My aim was to find the pressure for which the minimum direct gap of Si (diamond) comes to 1.33 eV with an accuracy of 0.01 eV. I did this with SCC-DFTB in DFTB+ 25.1. I could only run the calculations at 0, 0.5, 1 and 1.5 GPa.

I started at 0 GPa and got 1.27 eV. The starting setting was already at the limit of the range, and the value was too low, so only one direction was left to search. The run with 0.5 GPa gave 1.32 eV. The result is within the tolerance, which ended the search after two runs.